For Al2GaIn3N6 (Cm), we search for the strain along [100] under uniaxial stress that yields a minimum direct gap of 0.62 eV, allowing a deviation of 0.01 eV. Each trial is a calculation with PBEsol in Quantum ESPRESSO. In answering it, we can draw only on calculations at -3, -2, -1 and 0 %, the settings at which runs are possible.

The search opens with a run at 0 %, and the result is 0.74 eV.

The first run already used a setting at one end of the available range, and its value came out too high. Only settings on one side of it are therefore left to try, so the search moves on to −2 %, which gives 0.66 eV.

If the last two results are joined by a straight line, the target falls at about −3.0 %. The closest setting on offer is −3 %, which gives 0.62 eV.

This meets the target of 0.62 eV within the tolerance, and so the search is finished.